**Screening of crystals of space group Fd-3m for a set maximum zone-centre phonon frequency without LO shift**

Among 10 crystals of space group Fd-3m, a crystal with a maximum zone-centre phonon frequency without LO shift of 358.3 cm⁻¹, within 20.0 cm⁻¹, is sought. Each maximum zone-centre phonon frequency without LO shift comes from a PBEsol calculation in the unnamed plane-wave code, done one candidate after another.

Each candidate's volume per atom, known from earlier calculations, is given in the following table.

| candidate | volume per atom (Å³) |
|---|---|
| Si3N4 | 8.29 |
| Lu2Hf2O7 | 12.51 |
| Ni3N4 | 8.75 |
| Si2Sb2O7 | 10.47 |
| Sc2Zr2O7 | 11.87 |
| Ga3Te4 | 28.15 |
| Hf2Sb2O7 | 13.29 |
| Zr3N4 | 13.38 |
| HfS2 | 22.18 |
| LiGa | 14.55 |

Guiding the choice here is a trend from earlier results for crystals of space group Fd-3m, in which a larger volume per atom mostly comes with a lower maximum zone-centre phonon frequency without LO shift.

The search begins with Zr3N4, which gives 775.7 cm⁻¹. Since the result is too high, HfS2 is chosen for its larger volume per atom (22.18 Å³). It gives 327.6 cm⁻¹. LiGa follows, as its volume per atom of 14.55 Å³ is smaller and the last result was too low. The result is 366.4 cm⁻¹. With the target of 358.3 cm⁻¹ met within the tolerance, this crystal is the one that was looked for.